## The formation energy of crystals that contain tantalum: looking for a target value

The question in this section is which of 12 crystals that contain tantalum has a formation energy of -0.679 eV/atom, to within 0.060 eV/atom. The formation energy was calculated one candidate at a time with rVV10 in the unnamed plane-wave code.

The table below lists the volume per atom of each candidate, taken from earlier calculations.

| candidate | structure | volume per atom (Å³) |
|---|---|---|
| TaSn2S6 | P-3m1 | 22.37 |
| TaPb2BiO6 | Pmm2 | 17.33 |
| TaNb3S8 | P-3m1 | 19.96 |
| ScTaPb2O6 | Pmm2 | 14.11 |
| Ta3NbS8 | P-3m1 | 19.99 |
| TaSn2BiO6 | Pmm2 | 16.99 |
| TaSi4Ge2C3 | P3m1 | 14.71 |
| TaCoTe2Se2 | P-6m2 | 23.53 |
| TaMoS4 | P-6m2 | 19.31 |
| Ta3WTe4Se4 | P3m1 | 25.16 |
| TaNbTeSe3 | P3m1 | 24.29 |
| TaS2 | P6_3/mmc | 20.15 |

Previous results indicate that, for crystals that contain tantalum, those with a larger volume per atom tend to have a higher formation energy as well. I used this to select the candidates.

First, TaCoTe2Se2 was calculated, and the result is -0.363 eV/atom.

Since the result is too high, I moved to TaSn2S6, whose volume per atom is smaller at 22.37 Å³, and this gives -0.672 eV/atom.

The result is within the tolerance of the target, which means this is the crystal being looked for. The search took two runs.